Search for a specified maximum zone-centre phonon frequency without LO shift among crystals that contain oxygen

Calculations with PBEsol in the unnamed plane-wave code are used to search 15 crystals that contain oxygen for a maximum zone-centre phonon frequency without LO shift of 527.4 cm⁻¹, within 20.0 cm⁻¹. One candidate is calculated at a time.

The table below lists the mean nearest-neighbour distance of each candidate, as known from earlier calculations.

```
candidate             mean nearest-neighbour distance (Å)
TaPb2BiO6 (P4/mmm)                                   2.22
BaZr2GeO6 (Pmm2)                                     2.12
TiSiO4 (Pmc2_1)                                      1.68
LiInO2 (I4_1/amd)                                    2.17
TaNbBi2O8 (P2)                                       2.00
Li2WGeO6 (P4/m)                                      1.98
Hf3GeO8 (Pmmm)                                       2.01
ScTiO3 (R-3c)                                        2.00
MgZn4O5 (I-4)                                        1.97
Sr2ZrTaO6 (I4/m)                                     2.14
MgH2SO5 (C2/c)                                       1.38
Y2ScAlO6 (R3)                                        2.02
SiSnPb2O8 (Immm)                                     1.92
Sc2SiGeO7 (Cm)                                       1.75
Al11InO17 (P6_3/mmc)                                 1.83
```

For crystals that contain oxygen, earlier results indicate that the maximum zone-centre phonon frequency without LO shift is mostly lower where the mean nearest-neighbour distance is larger. This trend is used to select the next candidate.

The search begins with Y2ScAlO6. Its maximum zone-centre phonon frequency without LO shift is calculated as 641.2 cm⁻¹. To lower the result, the next crystal has a larger mean nearest-neighbour distance: BaZr2GeO6, at 2.12 Å. Its calculation gives 708.4 cm⁻¹. The value for BaZr2GeO6 departs from the target in the direction opposite to that expected. Factors other than the mean nearest-neighbour distance are therefore involved. The search is continued. Since the result exceeds the target, the next candidate should have a larger mean nearest-neighbour distance. This is LiInO2 (2.17 Å), which gives 540.4 cm⁻¹. The crystal sought has thus been found after three runs.